Which strain along [110] under uniaxial stress gives NiSi3P4 (I-42m) the wanted mean nearest-neighbour distance

To find the strain along [110] under uniaxial stress at which the mean nearest-neighbour distance of NiSi3P4 (I-42m) is 2.1887 Å, within 0.0004 Å, I ran a series of calculations with LDA in VASP. Bear in mind that the calculations can be set up at 0, +1.5, +3 and +4.5 % and at no other settings.

The first run, at 0 %, gave 2.1795 Å.

Since the value was too low and stretching a crystal usually moves its atoms apart, the sensible next step was +3 %. It gave 2.1854 Å.

A straight line through the last two runs reaches the target at about +4.7 %, and the nearest setting available is +4.5 %, which gave 2.1884 Å.

Since this lies within the tolerance, the search was complete after three runs.